My question here is simple: what pressure brings the lattice parameter a of IrSn2 (fluorite) to 6.378 Å, give or take 0.003 Å? To find out, I ran PET-OMat-S calculations in UPET 0.3.1. Only the following settings could be computed: 0, 1, 2 and 3 GPa.

I started at 0 GPa and got 6.432 Å. So far the value was too high. It is well established that pressure usually shortens the lattice parameters, so the next setting to try was 1 GPa, and it gave 6.412 Å. Drawing a straight line through the last two results, I expect the target near 2.7 GPa. I ran the closest available setting, 3 GPa, and got 6.377 Å. That is close enough to the target of 6.378 Å, so the search ends after three runs.